The mean nearest-neighbour distance of Ti5Ge3 (P6_3/mcm) depends on the biaxial strain in the (0001) plane. The aim is a value of 2.5605 Å, within 0.0030 Å. The runs use PBEsol in GPAW. Calculations are available only at -2, -1, 0, +1 and +2 %.

The search starts at -1 %. The result is 2.5550 Å. A result that is too low calls for a change of setting. The change is chosen because stretching a crystal usually moves its atoms apart. +1 % is taken next. It yields 2.5840 Å. The runs at -1 % and +1 % lie on either side of the target. A run at 0 % follows. Its result is 2.5693 Å. Settings -1 % and 0 % are neighbours. One result lies above 2.5605 Å, the other below it. Both are outside the tolerance. The closer result belongs to -1 % and is 2.5550 Å. A linear estimate places the target at about -0.6 %.